At which share of Ag replaced by Cu does AgBr (zinc blende) have a bulk modulus of 34.75 GPa, within 0.80 GPa? Calculations with AM05 in SIESTA provide the answer. We cannot choose the setting freely, because runs are possible only at 0, 25, 50, 75 and 100 %.

We start at 50 % and obtain 37.66 GPa. Too high, then. To learn which way to go, a second run is made at 25 %, and it gives 34.35 GPa. Since this lies within the tolerance, no further runs are needed. In total the search took two runs. Between the runs, an interpolation places the exact value of 34.75 GPa at about 28.0 %.